**BN (wurtzite): search over biaxial strain in the (0001) plane for a target minimum optical phonon frequency**

Task: find the biaxial strain in the (0001) plane at which the minimum optical phonon frequency of BN (wurtzite) reached 466.0 cm⁻¹, within 0.5 cm⁻¹. Calculations were run with PBEsol in VASP 6.6.1. Only the settings -3, -1.5, 0, +1.5 and +3 % were available for runs.

Run 1 was made at 0 % and gave 468.0 cm⁻¹. Too high. With only one point the direction was not known, so a second run followed at +1.5 %, giving 466.0 cm⁻¹. Target reached at +1.5 % with 466.0 cm⁻¹, after two runs.